In this protocol the lattice parameter c of 12 crystals with the wurtzite structure is calculated one crystal after the other with rVV10 in Quantum ESPRESSO until one of them reaches 5.2414 Å within 0.0900 Å. The following table lists the mean atomic mass of each candidate, which is already known.

| candidate | mean atomic mass (u) |
|---|---|
| BN | 12 |
| ZnSe | 72 |
| WN | 99 |
| GaN | 42 |
| MoN | 55 |
| InN | 64 |
| HgSe | 140 |
| GeTe | 100 |
| GaSb | 96 |
| AlAs | 51 |
| GaP | 50 |
| SiC | 20 |

Since earlier results for crystals with the wurtzite structure show a larger lattice parameter c mostly accompanying a higher mean atomic mass, this relation serves as a guide in the search. For ZnSe, with which the search opens, the result is 6.6833 Å. Because the last result is too high, we move to BN, whose mean atomic mass of 12 u is lower. The calculation yields 4.2471 Å. The straight line through the last two results hits the target near 36 u in mean atomic mass. Of the crystals left, GaN is nearest, with 42 u. It comes out at 5.2748 Å. That agrees with the target of 5.2414 Å closely enough, so this is the crystal in question, and the search stops.